The question was which of 12 crystals that contain germanium has a shear modulus of 63 GPa, to within 4 GPa. I calculated the shear modulus for one candidate at a time with PET-OMAD-S in UPET. For each candidate, the mean nearest-neighbour distance is known from earlier work, and I've listed it below.

| candidate | mean nearest-neighbour distance (Å) |
|---|---|
| TiPd2PtGe2 (P2/m) | 2.610 |
| WMo2Si5Ge (Cm) | 2.595 |
| Ta2SiGe (Pmmm) | 2.604 |
| Pt4Si3Ge (Cmc2_1) | 2.429 |
| V3Ge (Pm-3n) | 2.421 |
| SiGe3Sn2N8 (Cm) | 1.947 |
| Si4GeSnC6 (Cm) | 1.908 |
| SiGe (P3m1) | 2.384 |
| GePb3 (P2/m) | 2.962 |
| NbGe2 (Cmcm) | 2.627 |
| Ta2GeC (Immm) | 2.259 |
| Ge7Sn3C2 (Cm) | 2.280 |

Earlier results for crystals that contain germanium show that those with a larger mean nearest-neighbour distance mostly have a lower shear modulus, and I used that to guide the choice.

1. NbGe2 was calculated first and gave a shear modulus of 50 GPa.
2. Being below the target, this pointed towards a smaller mean nearest-neighbour distance, so I took WMo2Si5Ge next, with a mean nearest-neighbour distance of 2.595 Å, and got 156 GPa.
3. With the result too high, I turned to TiPd2PtGe2, which has a larger mean nearest-neighbour distance (2.610 Å), and obtained 33 GPa.
4. That is too low, so the next candidate had a smaller mean nearest-neighbour distance: Ta2SiGe, at 2.604 Å. It gave 60 GPa.

This crystal fits the target, so no further candidates needed checking.